Matching a wanted maximum atomic spin moment within crystals of space group F-43m

LAK calculations in VASP 6.6.1, one candidate at a time, seek a maximum atomic spin moment of 2.591 μB (within 0.080 μB) among 9 crystals of space group F-43m. The crystal structures were relaxed beforehand with PBE. Earlier calculations give the following values of density of states near the Fermi level for the candidates:

| candidate | DOS within 0.2 eV of the Fermi level (states/eV per atom) |
|---|---|
| HfNbFe4 | 0.7 |
| ZrNbFe4 | 0.8 |
| BaSrMgReO6 | 0.4 |
| BaSrCrBiO6 | 0.6 |
| CaTaFePbO6 | 0.6 |
| TaRuGePbO6 | 0.3 |
| CoNi2Pd | 0.8 |
| BaSrCrBiSe6 | 0.7 |
| FeCoNi2 | 1.0 |

Among crystals of space group F-43m, those with a higher density of states near the Fermi level have mostly had a larger maximum atomic spin moment in earlier results, and the choice of candidates follows this.

1. Starting with CaTaFePbO6 gives 2.007 μB.
2. This is too low, so a crystal with a higher density of states near the Fermi level comes next: HfNbFe4, with 0.7 states/eV per atom. It gives 2.544 μB.

The result is within the tolerance, and this crystal is the one sought.